The aim is to find the biaxial strain in the (0001) plane that gives GaN (wurtzite) a minimum direct gap of 3.03 eV, to within 0.02 eV. We run calculations with HSE06+D3(BJ) in VASP 6.6.1 to find it. The crystal structures were relaxed with PBE before these calculations. The runs are limited to -2, -1, 0, +1 and +2 %.

We start at 0 %. The result is 2.98 eV. This is below the target. We cannot yet tell which way to move. A second run at −2 % gives 3.08 eV.

A straight line through the last two runs reaches the target at about −1.0 %. The nearest setting we can use is −1 %. It gives 3.04 eV. That is close enough to the target of 3.03 eV. The search stops here.